This brief records a search for the biaxial strain in the (001) plane that brings the mean nearest-neighbour distance of CuAg4AuSn4 (Pm) to 2.769 Å, to within 0.001 Å, using PBEsol as implemented in VASP. The admissible settings are limited to -2, -1, 0, +1 and +2 %.

A first calculation is made at 0 %, with the result 2.764 Å. At this stage the result is too low. It is known that stretching a crystal usually moves its atoms apart. The search therefore moves to +2 %, where the value is 2.769 Å. This lies within the tolerance, and the search ends here.